**Biaxial strain in the (11-20) plane needed for a target density in Li8HfO6 (R-3)**

Search over biaxial strain in the (11-20) plane for Li8HfO6 (R-3). Goal: density = 4.250 g/cm³ within 0.010 g/cm³. Runs: PBEsol, VASP. Runs are available only at -2.4, -1.2, 0, +1.2 and +2.4 %.

First run at 0 % gives 4.181 g/cm³. -2.4 % was chosen next because stretching a crystal usually lowers its density and the value so far is too low. It gives 4.313 g/cm³. A line through the last two results gives about -1.3 %. Nearest setting is -1.2 %, result 4.248 g/cm³. That meets the tolerance. No further runs needed.